A search over biaxial strain in the (001) plane for a target mean nearest-neighbour distance in CoNiPd2Si4 (Pm)

Aim of this experiment: find the biaxial strain in the (001) plane that brings the mean nearest-neighbour distance of CoNiPd2Si4 (Pm) to 2.3322 Å (tolerance 0.0010 Å). Method: MACE-MPA-0, as implemented in MACE. The runs can only be carried out at the following settings: -3, -2, -1 and 0 %.

We start at 0 % and obtain 2.3349 Å. Known from physics: stretching a crystal usually moves its atoms apart. With the current value too high, the search moves to -2 % and obtains 2.3241 Å.

The runs at -2 % and 0 % lie on either side of the target. A run at -1 %, between them, gives 2.3322 Å. The target is reached within the tolerance after three runs, and the search is complete.